The task is to find, among 9 crystals of space group C2/m, one with a transverse speed of sound of 2.1 km/s, give or take 0.1 km/s. Each candidate is calculated in turn with SevenNet-l3i5 in SevenNet 0.13.0. The following table shows the mean nearest-neighbour distance of each candidate. These values come from earlier calculations.

| candidate | mean nearest-neighbour distance (Å) |
|---|---|
| RbSrFe4As4 | 2.5181 |
| Sr2RuSnO6 | 2.1275 |
| Ti7NbN8 | 2.1142 |
| Mg4ZrHfO8 | 2.0547 |
| ZnAl4SnO8 | 1.9070 |
| ZrTiMo2C4 | 2.1622 |
| Co2NiSn2S2 | 2.3163 |
| CaMnTe2 | 3.0258 |
| CoRu5Sn6 | 2.6695 |

In earlier results for crystals of space group C2/m, those with a larger mean nearest-neighbour distance mostly had a lower transverse speed of sound. This rule shapes which candidate comes next.

1. The search opens with Ti7NbN8. Its transverse speed of sound is 4.8 km/s.
2. The result is too high. The next pick is CaMnTe2, with a larger mean nearest-neighbour distance of 3.0258 Å. It returns 1.9 km/s.
3. This is below the target. A candidate with a smaller mean nearest-neighbour distance should help, and CoRu5Sn6 has one, at 2.6695 Å. Its result is 1.9 km/s.
4. The result is too low. The next pick is RbSrFe4As4, with a smaller mean nearest-neighbour distance of 2.5181 Å. It returns 2.1 km/s.

That makes this crystal the answer. It took four runs to find it.